This search looks for a density of 6.2 g/cm³, within 0.2 g/cm³, among 14 crystals of space group Cmcm, calculating one candidate at a time with SevenNet-l3i5 in SevenNet 0.13.0. Each candidate's mean atomic mass is known in advance and listed below.

```
candidate	mean atomic mass (u)
K2AgAs	65
Ru2Re	129
TiSi2	35
ZrSi2	49
BaNiO2	57
AlMoB	45
HfSi2	78
CeAl2Ni	63
K2AgSb	77
Ti2Pd3	83
MgV2O4	27
HfCo2SiGe	79
Ti2Co2MoSi3	49
CaHf2O5	60
```

Among crystals of space group Cmcm, earlier results link a higher mean atomic mass to a higher density in most cases. The search uses this.

1. The first run, on MgV2O4, yields 4.4 g/cm³.
2. Too low, so the search moves to a higher mean atomic mass and takes AlMoB (45 u), which yields 6.3 g/cm³.

The search ends here. This crystal meets the target of 6.2 g/cm³.